Searching crystals of space group P-3m1 for a given volume per atom

Among 13 crystals of space group P-3m1, we look for one with a volume per atom within 0.60 Å³ of 25.72 Å³. Calculations with r2SCAN in VASP 6.6.1 are run for one candidate at a time.

For all candidates, the mean atomic mass is known in advance:

```
candidate   mean atomic mass (u)
BeAl2C2                       17
Ca3Sc2HfO9                    36
Pr2SeO2                       79
TaNbVC3                       60
Al3Ag2                        59
Cu2Pt3                       142
AlAuTe2                      120
AlInAs2                       73
AlCo2Si2                      40
Al2SnC2                       39
MgPb2Se2S                    105
SrAg2Se2                      92
Hf3Nb2SiN6                    69
```

For crystals of space group P-3m1, earlier results show that mean atomic mass and volume per atom mostly rise together: a higher mean atomic mass usually means a larger volume per atom. The choice follows from this.

1. Our first choice is Ca3Sc2HfO9, and its volume per atom is 13.60 Å³.
2. The value falls short of the target, which points to a crystal with a higher mean atomic mass. MgPb2Se2S has 105 u, and its calculation gives 25.50 Å³.

Since this result lies within the tolerance, this crystal is the one sought.